## Screening crystals of space group Pmmm by bulk modulus

Which of 15 crystals of space group Pmmm comes to a bulk modulus of 79.5 GPa, within 7.0 GPa, is found by calculating the candidates one after another with PET-MAD-S 1.6 in UPET.

Earlier calculations already provide the mean nearest-neighbour distance of each candidate, as listed below.

```
candidate,mean nearest-neighbour distance (Å)
Zr3GeO8,2.02
TiTa2NbAl12,2.71
Sc3GaN4,2.19
TiNbV2Si4,2.51
Y2PICl2,2.80
KPbIBrCl,3.16
ZrTi3Si4,2.63
NaSc2AgTeSe3,2.82
NbVSiGe,2.57
Ti2AlCu,2.68
CsKCa2P2,3.09
Mg2Sn2Te3S,2.94
Ti2TaNbRu4,2.69
Ca2Sn5Pb,3.34
BaLaAg10,2.89
```

The choice of candidates is guided by what earlier results show for crystals of space group Pmmm: a larger mean nearest-neighbour distance usually comes with a lower bulk modulus.

First in line is KPbIBrCl, with a result of 19.8 GPa. This is too low, so the next candidate should have a smaller mean nearest-neighbour distance: NaSc2AgTeSe3, with 2.82 Å. It gives 79.2 GPa. With this, the target of 79.5 GPa is met within the tolerance, and the search among the crystals is over.